### Finding a suitable band gap among crystals of space group R3m that contain oxygen

Among 10 crystals of space group R3m that contain oxygen, we look for one with a band gap of 1.526 eV, within 0.090 eV. The band gap is calculated with PBE using CP2K, for one candidate after another. The table below lists the formation energy of each candidate, taken from earlier calculations.

| candidate | formation energy (eV/atom) |
|---|---|
| MgZn3O4 | −1.673 |
| ZrTiGe2O6 | −2.296 |
| Sc2CO | −1.593 |
| ZrHfGeSnO6 | −2.482 |
| Zn3SiO5 | −1.683 |
| Al2Cd3O6 | −1.658 |
| SrZrHfSnO6 | −2.912 |
| ZnAlGaO4 | −2.001 |
| Na2ZrAlBO6 | −2.486 |
| BaZrHfSnO6 | −2.922 |

Earlier results for crystals of space group R3m that contain oxygen show that those with a higher formation energy mostly have a smaller band gap, and this guides the choice of candidates.

Our first choice is Sc2CO, and its band gap turns out to be 1.083 eV. That is too low, so the next candidate should have a lower formation energy: Zn3SiO5, at −1.683 eV/atom. It gives 1.088 eV. As the value falls short of the target, a crystal with a lower formation energy is chosen next. This is ZnAlGaO4, at −2.001 eV/atom, and the result is 1.771 eV. After three runs, it is worth taking stock. The rule behind the search, together with the values computed so far, places the wanted formation energy between −2.001 eV/atom and −1.683 eV/atom. None of the candidates left to try has a value in that interval, so the search stops at this point. Of the crystals computed, ZnAlGaO4 came closest, at 1.771 eV.